The share of Hf replaced by Ti is sought at which HfSe2 (P2_1/c) has a lattice parameter c of 6.59 Å, within 0.01 Å, using calculations with MS0 in VASP 6.6.1. No settings other than 0, 25, 50, 75 and 100 % were accessible to the calculations.

At 25 %, the first run yields 6.62 Å.

The value exceeds the target, and the way to go is not yet known. A run at 75 % gives 6.53 Å.

Drawn through the last two runs, a straight line meets the target at about 42 %. The next run is at 50 %, the nearest setting, and gives 6.59 Å.

This falls within the tolerance, which concludes the search.

Each run described above appears in the table below, in the order carried out.

| share replaced (%) | c (Å) |
|---|---|
| 25 | 6.62 |
| 75 | 6.53 |
| 50 | 6.59 |